Finding a target defect formation energy among point defects in crystals that contain indium

One candidate at a time, the defect formation energy of 8 point defects in crystals that contain indium is calculated with PET-OMat-S in UPET until one comes to 3.6 eV, within 0.1 eV. Candidates and their outward shift of the neighbours, from prior calculations:

```
candidate   crystal structure                                                                                       defect  mean outward shift of neighbours (Å)
AlInP2                    R3m                                          P vacancy (next to 3 Al and 1 In), cell of 27 atoms                                  0.02
ScInN2                 Pmc2_1                                                          In-on-Sc antisite, cell of 32 atoms                                  0.07
Sc4InN5                  C2/m                                          N vacancy (next to 2 In and 4 Sc), cell of 29 atoms                                  0.03
AlIn5N6                  P3m1                                                    N vacancy (site 5 of 6), cell of 35 atoms                                 -0.07
In3SbP2                  P3m1  In vacancy (next to 3 P and 1 Sb), +2% biaxial strain in the (0001) plane, cell of 23 atoms                                 -0.68
Al3Ga2InN6                 Cm                                                   Ga vacancy (site 1 of 2), cell of 23 atoms                                  0.21
GaIn2N3                  P3m1                                                    N vacancy (site 5 of 6), cell of 35 atoms                                 -0.08
In2AsP                     Pm                                                   As vacancy (site 1 of 3), cell of 23 atoms                                 -0.15
```

Trend from earlier results, limited to point defects in crystals that contain indium: larger outward shift of the neighbours, mostly higher defect formation energy. Candidates are picked accordingly.

The first candidate is the In vacancy in In3SbP2, with a calculated defect formation energy of 1.8 eV. Since the value is below the target, a candidate with a larger outward shift of the neighbours follows: the As vacancy in In2AsP, at -0.15 Å. Result: 2.1 eV. This is too low, so the next candidate has a larger outward shift of the neighbours: the In-on-Sc antisite in ScInN2, with 0.07 Å. It gives 3.6 eV. This crystal meets the criterion, so no further candidates are checked.